We want to find the share of Te replaced by Se at which W3MoTe8 (Pm) has a density of 8.988 g/cm³, to within 0.040 g/cm³, using PBE+D3(BJ) calculations in GPAW. Calculations are available only at the following settings: 0, 12.5, 62.5, 75 and 100 %.

The search opens with a run at 12.5 %, which gives 9.398 g/cm³.

Being above the target, this result calls for a second run to find the trend. At 0 % we obtain 9.463 g/cm³.

The last two runs, joined by a straight line, suggest about 91 %. We therefore try 100 %, the nearest available setting, which gives 8.731 g/cm³.

From a linear estimate based on the last two runs, the target should be reached near 65 %. The closest setting we can use is 62.5 %, and it yields 9.014 g/cm³.

With that, the target is met within the tolerance, and the search ends.